## Picking one of the crystals that contain indium by its effective hole mass

Here is the question. Which of these 11 crystals that contain indium has an effective hole mass of 2.08 mₑ, within 0.07 mₑ? We calculate the effective hole mass one candidate at a time, with LDA in CP2K 2026.2. First, the known values. Earlier calculations give each candidate's band gap, as listed here.

| candidate | structure | band gap (eV) |
|---|---|---|
| VInSi2O8 | I-4m2 | 1.12 |
| Sc2Al6Ga3InP12 | P1 | 1.51 |
| Al2InSb3 | P3m1 | 0.80 |
| In2Ge2O7 | C2/m | 2.10 |
| GaInSeS | Pmn2_1 | 0.80 |
| Ga2InBiO6 | P-3m1 | 0.83 |
| AlGa2In3Se3S3 | Cm | 0.63 |
| InSnBr3 | Pnma | 1.76 |
| InP | zinc blende | 0.51 |
| AlGa2InSb4 | Pm | 0.30 |
| ScInGe2O7 | C2 | 3.01 |

For crystals that contain indium, a larger band gap mostly goes with a larger effective hole mass. That is what earlier results show. So it guides which candidate we pick.

The search begins with Ga2InBiO6. Its effective hole mass is 1.93 mₑ. We fell short. So we pick VInSi2O8, which has a larger band gap of 1.12 eV. The result is 2.05 mₑ. This is close enough to 2.08 mₑ. So this crystal is the one we wanted.